### Identification of a crystal with a target Debye temperature among crystals of four elements

Which of the 13 crystals of four elements has a Debye temperature of 179 K? A result within 10 K is accepted, and the Debye temperature is obtained for each candidate separately from PBEsol calculations in the unnamed plane-wave code. Earlier calculations give the volume per atom of the candidates, which is tabulated below.

```
candidate    structure  volume per atom (Å³)
Li5MoP2N        P4/mmm                12.290
ZnAlGaSe4          I-4                23.546
Th2AsIO2          P4mm                20.992
Mg2Cd2Te3S          Cm                30.759
AlGaCu2O4         P2/m                10.406
BaZr2PbO6        Fm-3m                14.411
AlGa3Sb2As2       Cmm2                25.629
Al3In5As4P4         Cm                24.645
Zn5HgSe2S4        P3m1                21.185
Hf2SiSnO8        I-4m2                11.915
K2TaVO6          Fm-3m                11.688
AlInAsP           Pmm2                23.988
SrAlGaS4        P4/nbm                22.899
```

Earlier results for crystals of four elements show a tendency for a larger volume per atom to go with a lower Debye temperature, and this tendency guides the search. The search is begun with BaZr2PbO6, for which 482 K is obtained. A value above the target calls for a crystal with a larger volume per atom. The choice falls on AlGa3Sb2As2 (25.629 Å³), which yields 293 K. As the result is too high, Mg2Cd2Te3S is taken next, its volume per atom of 30.759 Å³ being larger. The calculation gives 185 K. For Mg2Cd2Te3S, a value of 185 K is found, which meets the target. The search is therefore complete after three runs.